# Pressure required for a target lattice parameter b in Al2GaBN4 (Pm)

This section finds, by PBE calculations in the unnamed code, the pressure at which the lattice parameter b of Al2GaBN4 (Pm) comes within 0.0030 Å of 2.9876 Å. Calculations are available only at 0, 3, 6 and 12 GPa.

The search begins at 0 GPa with a result of 3.0202 Å.

The result is too high. The next setting, 6 GPa, was taken on the side indicated by the fact that pressure usually shortens the lattice parameters. It gave 2.9876 Å.

This is within the tolerance of the target, and the search ends.